The task is to find the biaxial strain in the (001) plane at which Ba2TiSnO6 (Fm-3m) has a minimum direct gap of 4.678 eV, give or take 0.030 eV. We use GLLB-SC in GPAW 26.7.0 and try one setting after another. Before these calculations, the crystal structures had already been relaxed with a different method, PBE. Only -2, 0, +1 and +2 % are available as settings for the runs, and any answer must be chosen from among them.

Our first calculation, at +2 %, yields 4.525 eV. Since the first run sat at the edge of the available settings and its value was too low, all remaining candidates lie on one side. Of these, 0 % comes next, and it gives 4.834 eV. A linear estimate from the last two runs points to roughly +1.0 %. The nearest setting we can use is +1 %, which gives 4.674 eV. This is close enough to 4.678 eV to count as a match, so no further runs are needed. In total we made three runs.